### Screening of crystals of space group Cc for band gap

Among 11 crystals of space group Cc, a crystal with a band gap of 0.88 eV within 0.10 eV is sought. The band gap is obtained for one candidate after another from PBEsol calculations in VASP. The candidates and their formation energy, as obtained in earlier calculations, are listed in the table below.

| candidate | formation energy (eV/atom) |
|---|---|
| VNiSbO6 | -1.520 |
| Cd4SiS6 | -0.646 |
| LiAgSe3C | 0.012 |
| MgZnSiGeO6 | -2.277 |
| Ti2SiN4 | -1.248 |
| Zn4Te3S | -0.455 |
| AlGa2N3 | -0.913 |
| Cd4SnS6 | -0.499 |
| Hg4SiS6 | -0.315 |
| Cd4GeS6 | -0.544 |
| Ca2MgSe3 | -1.538 |

Within crystals of space group Cc, earlier results show a smaller band gap for most of those with a higher formation energy. This serves as a guide in choosing among the candidates.

For AlGa2N3, the first candidate, the calculated band gap is 2.47 eV. To lower the result, the next crystal has a higher formation energy: LiAgSe3C, at 0.012 eV/atom. Its calculation gives 0.76 eV. Using a linear estimate from the last two results, the target corresponds to a formation energy of about -0.053 eV/atom. Hg4SiS6 is closest with -0.315 eV/atom, and its calculation yields 0.37 eV. The result for Hg4SiS6 moved away from the target, contrary to the rule of thumb. This indicates that the formation energy is not the sole factor. The search continues. Since the result falls short of the target, the next candidate should have a lower formation energy. This is Cd4SiS6 (-0.646 eV/atom), which gives 1.43 eV. Drawing a straight line through the two most recent results gives a formation energy of roughly -0.474 eV/atom. Among those left, Zn4Te3S (-0.455 eV/atom) is nearest and yields 0.87 eV. This is the crystal in question, and no further candidates are examined.